**Finding the strain along [1-100] under uniaxial stress at which NiO (R-3m) reaches a target transverse strain**

The question here is at which strain along [1-100] under uniaxial stress the transverse strain of NiO (R-3m) reaches -0.597 %, within 0.060 %. Calculations with HSE06 in the unnamed plane-wave code are used to answer it. Within this work, runs are possible at -2, -1, +1 and +2 % and at no other settings.

A first run is made at +1 % and gives -0.292 %.

It is known that a crystal that is stretched in one direction usually shrinks across it. With the present value too high, the next run therefore uses +2 %, which yields -0.577 %. Since this result is close enough to the target of -0.597 %, the search ends.